Among 13 crystals of four elements, I want the one whose formation energy comes to -1.641 eV/atom within 0.090 eV/atom. The formation energy is calculated with PBEsol in Quantum ESPRESSO, candidate by candidate.

I collect the volume per atom of each candidate from earlier calculations in the table below.

| candidate | volume per atom (Å³) |
|---|---|
| AlBAsN (R3m) | 12.4 |
| Cd2HgTe2Se (P3m1) | 32.4 |
| Hf2TiCN2 (I4/mmm) | 11.0 |
| BaNb2PbO6 (Fm-3m) | 13.4 |
| Al2CdHg3Pd2 (Pm) | 18.7 |
| InCu6AuS4 (R-3) | 15.8 |
| Al4Ga2SbAs5 (P3m1) | 23.8 |
| Mg2SiGeO6 (R3) | 9.3 |
| Ca3HfTiO7 (I4mm) | 12.9 |
| MgCu2GeSe4 (I-42m) | 22.2 |
| SrCaFe4As4 (Cmmm) | 16.5 |
| Zr2Nb2CN3 (R-3m) | 11.3 |
| AlInSbP (Pmm2) | 26.9 |

My choice follows earlier results for crystals of four elements, in which a larger volume per atom mostly came with a higher formation energy. I start with Mg2SiGeO6: -2.536 eV/atom. That is below the target. I move to a larger volume per atom and take InCu6AuS4 (15.8 Å³), which gives 0.028 eV/atom. Drawing a straight line through the last two points, I expect the target near a volume per atom of 11.6 Å³. I take Zr2Nb2CN3 (11.3 Å³) and get -1.344 eV/atom. Taking the last two results as a straight line, the target lies at a volume per atom near 10.3 Å³, so I calculate Hf2TiCN2 (11.0 Å³) next: -1.659 eV/atom. It matches -1.641 eV/atom within the tolerance, so this is the crystal I wanted.